For SiGe3O8 (R-3), the biaxial strain in the (0001) plane was sought at which the calculated band gap equals 3.14 eV within 0.05 eV. All runs used HSE06@PBE in GPAW. Before these calculations, the structures had been relaxed with PBEsol. At -2.4, -1.2, 0, +1.2 and +2.4 %, and at no other setting, runs could be performed.

Starting at 0 %, the calculation yields 3.37 eV.

A second run at +2.4 % is needed, since the first value lies above the target and says nothing about the direction. It returns 2.79 eV.

From a straight line through the two most recent results, the target should be met at roughly +1.0 %. At +1.2 %, the nearest available setting, the result is 3.12 eV.

Since this is within the tolerance, no further runs are needed, and the search is complete after three runs.